The task in this exercise is to find the biaxial strain in the (001) plane that brings the density of NaCl (rock salt) to 2.161 g/cm³, to within 0.008 g/cm³, using PBE as implemented in SIESTA 5.4.2. Calculations are available only at the following settings: -2.4, -1.2, 0, +1.2 and +2.4 %.

The first run, at 0 %, gives 2.086 g/cm³.

The value so far is too low. Because stretching a crystal usually lowers its density, the next setting should lie on the side this indicates, so we try −2.4 %. It gives 2.165 g/cm³.

We have reached the target of 2.161 g/cm³ within the tolerance, so we stop.